Using the unnamed code with PBEsol, we determined which pressure brings the change in volume per atom of Gd2GaAu2P (P-6m2) to -5.943 %, allowing a deviation of 0.300 %. Runs are available at 2, 4, 6 and 8 GPa and at no other settings.

The initial setting of 2 GPa results in -2.121 %. Since the first run was made at an extreme setting and the value obtained was too high, the remaining settings all lie on one side. Of these, 4 GPa is the next, and it gives -4.040 %.

A linear estimate based on the last two points places the target near 6.0 GPa. We therefore ran at 6 GPa, the closest setting available, and obtained -5.779 %. With the target of -5.943 % now matched within the tolerance, the search ends after three runs.